# Tuning the maximum zone-centre phonon frequency without LO shift of SiC (wurtzite) by biaxial strain in the (10-10) plane

The question is which biaxial strain in the (10-10) plane gives SiC (wurtzite) a maximum zone-centre phonon frequency without LO shift of 856.3 cm⁻¹, within 3.0 cm⁻¹. It was answered by calculations with PBEsol in VASP. Bear in mind that we can only look at -1.5, -0.75, 0, +0.75 and +1.5 %, since those are the settings for which runs can be done here.

The first run, at +1.5 %, gives 796.0 cm⁻¹. The first run sat at one end of the available settings and its value came out too low. That leaves only the settings on one side, so the next run uses +0.75 %, which gives 810.7 cm⁻¹. A straight-line estimate through the last two runs lands at about -1.58 %. Since -1.5 % is the nearest available setting, that was run next, giving 857.0 cm⁻¹. That meets the target within the tolerance, which ends the search after three runs.